**Finding the pressure that gives BaZrAg2Te4 (Cmm2) a chosen lattice parameter c**

The target is a lattice parameter c of 5.956 Å for BaZrAg2Te4 (Cmm2), within 0.030 Å. The setting to vary is the pressure. Each run uses PBE in VASP. We can run the calculation at 0, 1, 2 and 4 GPa, and at no other setting.

At 0 GPa, the first run yields 6.108 Å.

The value so far is too high. We know that pressure usually shortens the lattice parameters. The next setting is therefore 1 GPa. It gives 5.935 Å.

This is within the tolerance. The search ends.